# Selecting one of the crystals that contain niobium by its electronic permittivity

Among 11 crystals that contain niobium, we look for an electronic permittivity of 4.519. A deviation of up to 0.100 is accepted. Candidates are calculated one by one with PBEsol, using the unnamed plane-wave code.

Here is the band gap for each candidate, taken from earlier calculations.

```
candidate    structure  band gap (eV)
TaNbBi2O8           P2          2.388
Sc2NbSbO8           Cm          3.170
Y3NbO7            Pnma          3.065
MgNb2O6           C2/m          3.911
NbBiO4          I4_1/a          2.804
NaLi3Nb4O12         C2          3.994
TaNbAg2O6          R-3          1.395
Na2TaNbO6          R-3          2.334
NaLiNb2O6         C2/c          3.818
TaNbGa2O8           P2          3.242
NbAlO4             P-1          2.732
```

We use a trend from earlier results. In crystals that contain niobium, the electronic permittivity is mostly lower when the band gap is larger. The first candidate is NaLi3Nb4O12. Its electronic permittivity comes out at 4.155. Too low. We move to a smaller band gap and pick MgNb2O6, whose band gap is 3.911 eV. This gives 4.468. So this is the crystal we were looking for.